The search concerned S (C2/m): at which pressure would its lattice parameter c be 5.0490 Å, within 0.0200 Å? It was carried out with r2SCAN+D3(BJ) in GPAW. Calculations could be performed at 0, 2, 4 and 8 GPa, and at these settings alone.

The value obtained in the first run, at 0 GPa, was 5.2511 Å. Because pressure usually shortens the lattice parameters, and the value up to this point was too high, 4 GPa was taken as the next setting. It yielded 4.9869 Å. The target was bracketed by the runs at 0 GPa and 4 GPa. A run at 2 GPa, which lay between them, gave 5.0871 Å. 2 GPa and 4 GPa were neighbouring settings, and the target of 5.0490 Å lay between their results, yet neither came within the tolerance. The closer was 2 GPa, with 5.0871 Å. A straight line between the two results reached the target at about 2.8 GPa.